## Screening of crystals of space group Fm-3m that contain oxygen for lattice parameter a

This memo describes a search among 12 crystals of space group Fm-3m that contain oxygen for one with a lattice parameter a of 8.36 Å, within 0.03 Å. Candidates are calculated one by one with PBE in GPAW.

Each candidate is listed below together with its known mean atomic mass.

```
candidate,mean atomic mass (u)
CaLaTi2O6,37.07
ZrTiPb2O6,64.95
Ba2ZnReO6,62.22
CaV2O6,26.44
CaSb2O6,42.18
Sr2SnPbO6,59.71
TaTlPb2O6,89.57
KHf2BiO6,70.11
ScPb2BiO6,76.43
Sr2TaInO6,56.70
Sr2MnCoO6,38.51
TiSnPb2O6,67.70
```

Earlier results for crystals of space group Fm-3m that contain oxygen show that those with a higher mean atomic mass mostly have a larger lattice parameter a. This guides the choice of the next candidate. The initial candidate is ZrTiPb2O6, which gives 8.14 Å. The result lies below the target, so ScPb2BiO6 is taken next because of its higher mean atomic mass of 76.43 u. It gives 8.35 Å. This crystal matches the target of 8.36 Å within the tolerance. The search ends after two runs.